Screening crystals that contain silicon by effective electron mass

Target: an effective electron mass of 0.298 mₑ, within 0.040 mₑ. The candidates are 16 crystals that contain silicon. We run PBEsol calculations in GPAW with local orbitals, one crystal after another. The table below shows the band gap for each candidate. These values come from earlier calculations.

```
candidate      structure  band gap (eV)
Li2HgSiTeSe3          Cm          0.914
ScInSiGeO7            P1          3.253
ZrSi3O8             C2/m          2.786
Si3GeO8             C2/m          3.498
Si2GePbO8           C2/m          1.089
ZnSiSbP       I2_12_12_1          0.397
Na2HgSiTeSe3          Cm          0.448
Si3GeO8               C2          4.865
SiGeSnN4          P2_1/m          1.737
Hf2SiSnO8             Pm          2.568
SnSiO4            C222_1          2.963
HfSi3O8             C2/m          3.144
Sc2SiGeO7             Cm          4.335
SnSiO4              C2/c          2.531
Si3SnO8               P3          3.478
Hf2SiSnO8           Pmmm          2.005
```

Earlier results for crystals that contain silicon show a trend. Those with a larger band gap mostly have a larger effective electron mass. We use this to guide the choice.

For Si3GeO8 (C2), the first candidate, we get 0.701 mₑ. Above target. The next choice is Si3GeO8 (C2/m), with a smaller band gap of 3.498 eV. Its result is 0.424 mₑ. From a linear estimate, the target sits at a band gap of about 2.876 eV. SnSiO4 (C222_1) (2.963 eV) is the closest candidate left. We get 0.568 mₑ. The rule of thumb fails for SnSiO4 (C222_1). Its result moved away from the target, so the band gap is not the whole story. Since the value is too high, we look for a smaller band gap. SnSiO4 (C2/c) has 2.531 eV. It gives 0.730 mₑ. The result for SnSiO4 (C2/c) moved away from the target, against the rule of thumb. So the band gap is not all that matters. Since the value is too high, we look for a smaller band gap. SiGeSnN4 has 1.737 eV. It gives 0.275 mₑ. The result is close enough to the target. So this crystal is the one we wanted.